We want a crystal with an ionisation energy of 5.724 eV, within 0.040 eV, from a list of 13 films that contain phosphorus. Method: HSE06@PBE, program: GPAW, one candidate per run. Before these calculations, all structures had been relaxed with PBEsol.

Below is the band gap per candidate, as found in earlier calculations.

```json
[
  {"candidate": "Ga5AsP4(010)", "crystal structure": "Cm", "film": "3.9 Å", "band gap (eV)": 2.5},
  {"candidate": "Ga3As2P(100)", "crystal structure": "Imm2", "film": "4.0 Å", "band gap (eV)": 2.3},
  {"candidate": "BiPO4(001)", "crystal structure": "Cmcm", "film": "3.6 Å", "band gap (eV)": 4.5},
  {"candidate": "Al3P2N(110)", "crystal structure": "–", "film": "12 Å, N at the surface", "band gap (eV)": 1.3},
  {"candidate": "ZnPbPF(100)", "crystal structure": "P4/nmm", "film": "4.0 Å", "band gap (eV)": 2.2},
  {"candidate": "Ag3SnP7(010)", "crystal structure": "P2_1/m", "film": "16.5 Å", "band gap (eV)": 0.6},
  {"candidate": "Ga4SbAsP2(010)", "crystal structure": "Cm", "film": "10.0 Å", "band gap (eV)": 1.3},
  {"candidate": "AlInP2(11-20)", "crystal structure": "R3m", "film": "8.0 Å", "band gap (eV)": 2.1},
  {"candidate": "GaP(10-10)", "crystal structure": "wurtzite", "film": "6.6 Å", "band gap (eV)": 2.2},
  {"candidate": "Al2Ga4BiSbP4(11-20)", "crystal structure": "–", "film": "8 Å, Bi at the surface", "band gap (eV)": 1.4},
  {"candidate": "Ga2InAs2P(100)", "crystal structure": "Imm2", "film": "4.0 Å", "band gap (eV)": 2.2},
  {"candidate": "AlGaSbP(11-20)", "crystal structure": "–", "film": "8 Å, Sb at the surface", "band gap (eV)": 0.7},
  {"candidate": "BPC2(110)", "crystal structure": "P222_1", "film": "14.3 Å", "band gap (eV)": 0.9}
]
```

Earlier work on films that contain phosphorus suggests a rule of thumb: where the band gap is larger, the ionisation energy is mostly higher too. We follow it here.

First candidate: AlGaSbP(11-20), with an ionisation energy of 4.503 eV. Below target. Next is ZnPbPF(100), with a larger band gap (2.2 eV). Result: 4.964 eV. That falls short. Trying a larger band gap with Ga5AsP4(010) (2.5 eV) gives 5.937 eV. Drawing a straight line through the two latest points suggests a band gap near 2.4 eV. So next is Ga3As2P(100) (2.3 eV): 5.730 eV. That settles it: this is the crystal we were looking for.